Progress report: share of W replaced by Mo and the formation energy of WO3 (P6/mmm)

For WO3 (P6/mmm), I want to know at which share of W replaced by Mo the formation energy equals -1.89 eV/atom to within 0.01 eV/atom. I run VASP with PBE at a series of settings to find out. For this question I am limited to the settings 0, 33.3, 66.7 and 100 %, and I cannot place runs between them.

I started at 33.3 %, which gives -2.05 eV/atom. The value is below the target, and with a single point I cannot tell which way to move. I tried 66.7 % next and got -1.97 eV/atom. The last step went the right way but not far enough, so I moved on to 100 %, which gives -1.89 eV/atom. That is close enough to the target of -1.89 eV/atom, and the search ends here.

The following table gathers the runs discussed above, listed in the sequence in which I performed them.

| share replaced (%) | formation energy (eV/atom) |
|---|---|
| 33.3 | -2.05 |
| 66.7 | -1.97 |
| 100 | -1.89 |